Which of 11 crystals of four elements has a band gap of 5.45 eV, within 0.20 eV? We calculated the band gap one candidate at a time with HSEsol in VASP. We took structures that had already been relaxed with PBEsol. Below, each candidate is shown with its known mean atomic mass.

| candidate | structure | mean atomic mass (u) |
|---|---|---|
| VAgSeO | Pmm2 | 63 |
| NaTi2BiO6 | C2/m | 42 |
| ZrWMoO8 | Cm | 45 |
| RbAuIBr2 | P-1 | 114 |
| AlIn2Sb2As | P3m1 | 96 |
| Al2GaAsN4 | Pm | 32 |
| KLaZr2O6 | Amm2 | 46 |
| NaYSO | Pmm2 | 40 |
| YSc2InN4 | I-4m2 | 44 |
| LaTiAgO4 | I4mm | 51 |
| TiSi2SnO8 | P3 | 29 |

In earlier results for crystals of four elements, the band gap was mostly smaller where the mean atomic mass was higher. The search uses this as a guide.

1. The search began with NaYSO, with a result of 2.91 eV.
2. The value is below the target, and the next candidate therefore has a lower mean atomic mass. For TiSi2SnO8, with 29 u, the result is 5.32 eV.

The result falls within the tolerance, so this is the crystal the search was looking for.